The question is at which biaxial strain in the (100) plane the effective hole mass of TiSi2GeO8 (Immm) reaches 1.550 mₑ, within 0.010 mₑ. Calculations with r2SCAN in VASP answer it. Calculations are available only at -2, -1, 0, +1 and +2 %, so the answer must be chosen from these settings.

The first run, at -1 %, gives 1.405 mₑ. With the value below the target and no slope available from one run, a second run is made at +1 %, giving 1.546 mₑ. The target of 1.550 mₑ is thereby reached within the tolerance, after two runs in total.